Calculations with PBEsol in VASP determine the biaxial strain in the (100) plane at which the minimum direct gap of AlGaO3 (Cm) comes to 3.212 eV, within 0.007 eV. The choice of setting is restricted to 0, +1, +2 and +3 %.

First run: 0 %, with 3.260 eV. Since the first run, at an extreme setting, came out too high, only the settings on one side remain. Setting +2 % follows and gives 3.166 eV. By a straight line through the last two results, the target lies at about +1.0 %. Run at the nearest setting, +1 %: 3.217 eV. The result is within the tolerance, so the search stops here, after three runs.